Searching films with (110) faces for a wanted surface energy

The task: find, among 10 films with (110) faces, one with a surface energy of 1.711 J/m², to within 0.040 J/m². Each candidate is calculated separately with SevenNet-0+D3(BJ) in SevenNet. Each candidate's mean nearest-neighbour distance has been calculated before. The values are listed below.

```
candidate      crystal structure    film  mean nearest-neighbour distance (Å)
CsF(110)               rock salt   8.4 Å                                 2.85
Sc2Si2O7(110)               C2/m  10.2 Å                                 1.72
Al2O3(110)                  C2/m  11.4 Å                                 1.77
Ta2O5(110)                  Cmmm   3.7 Å                                 1.90
MgSe(110)            zinc blende  12.6 Å                                 2.53
SiO2(110)                 C222_1  13.0 Å                                 1.60
Ca3BN3(110)               P4/mmm   5.0 Å                                 1.87
TiO2(110)               P4_2/mnm  13.0 Å                                 1.87
ScNiSb(110)         half-Heusler   4.3 Å                                 2.49
LaOF(110)           half-Heusler  10.2 Å                                 2.39
```

Earlier results for films with (110) faces give a useful rule. A larger mean nearest-neighbour distance mostly comes with a lower surface energy. So the mean nearest-neighbour distance guides the choice.

1. First candidate: Ca3BN3(110). Result: 0.762 J/m².
2. Below the target. Next candidate: Sc2Si2O7(110), with a smaller mean nearest-neighbour distance of 1.72 Å. Result: 1.139 J/m².
3. The result is below the target. Next: a crystal with a smaller mean nearest-neighbour distance, namely SiO2(110) (1.60 Å). Result: 1.704 J/m².

This crystal meets the target of 1.711 J/m². The search ends after three runs.